Which of 9 films that contain aluminium has an ionisation energy of 4.981 eV, within 0.020 eV? The ionisation energy is calculated with PBEsol in VASP, one candidate at a time. All structures come from an earlier relaxation with r2SCAN.

The following table lists the band gap for every candidate, taken from earlier calculations.

```
candidate	crystal structure	film	band gap (eV)
Al6SbAs3P2(010)	Cm	12.1 Å	1.364
Al2B3As5(100)	C2	16.5 Å	0.919
Al2GaInN4(100)	I-4	11.3 Å	0.456
Al2GaAs3(010)	Imm2	18.3 Å	0.901
AlGa2In2Sb5(11-20)	R3m	9.0 Å	0.702
Al2PN(100)	P-4m2	16.0 Å	0.607
AlBN2(010)	Pmc2_1	10.1 Å	2.192
AlBPN(11-20)	P3m1	11.1 Å	1.484
Y2ScAlO6(11-20)	P-6m2	7.1 Å	3.209
```

For films that contain aluminium, earlier results link a larger band gap to a higher ionisation energy in most cases. The choice of the next candidate follows this trend.

1. For the first candidate, Y2ScAlO6(11-20), the ionisation energy comes out as 5.119 eV.
2. The result is too high. A crystal with a smaller band gap follows, AlBN2(010) at 2.192 eV, and gives 5.316 eV.
3. This goes against the rule of thumb: the value for AlBN2(010) lies further from the target. Other factors besides the band gap play a part. Since the value lies above the target, Al2B3As5(100) is chosen next for its smaller band gap of 0.919 eV. It yields 4.628 eV.
4. A straight line through the last two results puts the target at a band gap of about 1.572 eV. Of the crystals left, AlBPN(11-20) comes nearest (1.484 eV) and gives 4.983 eV.

This is the crystal that was looked for, and the search stops here.